One candidate at a time, SevenNet-l3i5 calculations in SevenNet give the mean nearest-neighbour distance of 10 crystals that contain aluminium, until one reaches 2.544 Å within 0.030 Å.

For every candidate, the mean atomic mass is known in advance:

```
candidate   structure  mean atomic mass (u)
Nb3AlPtW3          R3                131.54
Al3GaO6           R-3                 24.67
La2YAlO6         P3m1                 48.97
AlP         rock salt                 28.98
Al2Mo            Cmmm                 49.97
AlGa3Ag4O8       R-3m                 49.73
YAl         CsCl type                 57.94
Al3Ir        P6_3/mmc                 68.29
LaYAl2O6        I-42m                 37.78
AlInFe2Co4     P4/nmm                 61.15
```

For crystals that contain aluminium, previous calculations show a trend: the mean atomic mass and the mean nearest-neighbour distance mostly rise together. A higher mean atomic mass therefore suggests a larger mean nearest-neighbour distance. The first candidate is LaYAl2O6, with a mean nearest-neighbour distance of 2.015 Å. The result is below the target. We turn to Al3Ir, whose mean atomic mass is higher at 68.29 u, and obtain 2.524 Å. This result lies within the tolerance, which identifies the crystal being searched for.